Crystals that contain cadmium: looking for a given effective hole mass

Using PBE in CP2K, we calculate the effective hole mass of candidates from a set of 15 crystals that contain cadmium, one at a time, until one lies within 0.08 mₑ of 1.35 mₑ. The crystal structures had been relaxed with r2SCAN before these calculations.

We start from the band gap of each candidate, which earlier calculations provide. The table shows the values.

| candidate | structure | band gap (eV) |
|---|---|---|
| MgZnCdO3 | Cm | 0.8 |
| ZnCd5Se4S2 | R3 | 0.8 |
| CdS | P6_3mc | 1.1 |
| Mg3Zn2Cd3S8 | Pm | 1.9 |
| ZnCd2WN4 | Pc | 1.5 |
| Mg2ZnCd3O6 | Cm | 0.6 |
| Cd6Te4SeS | P3 | 0.4 |
| Mg3Zn2Cd3Te8 | Pm | 1.1 |
| Mg2Cd4Se3S3 | P3m1 | 1.1 |
| Mg2Zn3CdO6 | Cm | 1.0 |
| Zn2CdSe2S | P1 | 1.1 |
| Cd4Te2SeS | Pm | 0.6 |
| CaCd3C4O12 | P-1 | 3.1 |
| MgCdSn2O6 | R3 | 1.8 |
| Mg3Zn2Cd3Se8 | Pm | 1.2 |

The choice is guided by what earlier results show for crystals that contain cadmium: where the band gap is larger, the effective hole mass is mostly larger as well. Our first candidate, ZnCd5Se4S2, gives an effective hole mass of 0.23 mₑ. Since the result is too low, the next candidate should have a larger band gap. We take MgCdSn2O6 (1.8 eV) and get 2.20 mₑ. Drawing a straight line through the last two points, we expect the target near a band gap of 1.4 eV. We pick ZnCd2WN4 (1.5 eV), the nearest remaining, and get 1.32 mₑ. This is the one we were looking for, found after three runs.